Worked example: the share of Ag replaced by Au at which Ag (fcc) reaches a given volume per atom

For Ag (fcc) we seek the share of Ag replaced by Au that brings its volume per atom to 16.648 Å³, allowing a tolerance of 0.020 Å³. The calculations are run with PET-OMAD-S in UPET. Only the settings 0, 25, 50, 75 and 100 % can be computed. Intermediate values are not available.

At 75 % the calculation gives 16.846 Å³. Too high so far. To learn which way the value moves, we add a run at 50 %, which yields 16.753 Å³. The straight line through the last pair of points crosses the target at about 22 %, so the next run is at 25 %, the nearest setting. It yields 16.648 Å³. This meets the target of 16.648 Å³ within the tolerance, and the search ends after three runs.